Finding the biaxial strain in the (001) plane that gives SnSiO4 (P2_1) a target density

For SnSiO4 (P2_1), the biaxial strain in the (001) plane giving a density of 3.071 g/cm³ within 0.006 g/cm³ is sought through PBE calculations in CP2K 2026.2. The accessible settings are limited to 0, +1, +2 and +3 %.

The first run, at 0 %, gives 3.158 g/cm³.
Physical reasoning sets the next step: stretching a crystal usually lowers its density. As the value is too high, the search continues at +2 % and obtains 3.071 g/cm³.
This lies within the tolerance of the target, so the search ends after two runs.